At which share of Nb replaced by V does the heat capacity at 300 K of NbB2 (P6/mmm) reach 15.2 J/(K·mol of atoms), within 0.1 J/(K·mol of atoms)? I answer this with PET-OMAD-S calculations in UPET. I can only run the calculations at 0, 33.3, 66.7 and 100 %, so the answer must be picked from these settings.

I begin with 66.7 %, which yields 15.8 J/(K·mol of atoms). This is too high, and one run does not tell me which way to go. So I make a second run at 100 %, which gives 15.2 J/(K·mol of atoms). This meets the target of 15.2 J/(K·mol of atoms) within the tolerance, and the search stops.